Search over pressure for a chosen lattice parameter c of In3Ag3Sn2 (Pmm2)

I looked for the pressure that gives In3Ag3Sn2 (Pmm2) a lattice parameter c of 6.536 Å, allowing 0.008 Å either way. The calculations use PBE in VASP. The available runs cover 0, 1, 2 and 4 GPa and nothing in between.

I start at 0 GPa and get 6.577 Å.

At this point the value was too high, and it is known that pressure usually shortens the lattice parameters. Following that, I tried 1 GPa, which gave 6.533 Å.

This result meets the target within the tolerance, and two runs were enough.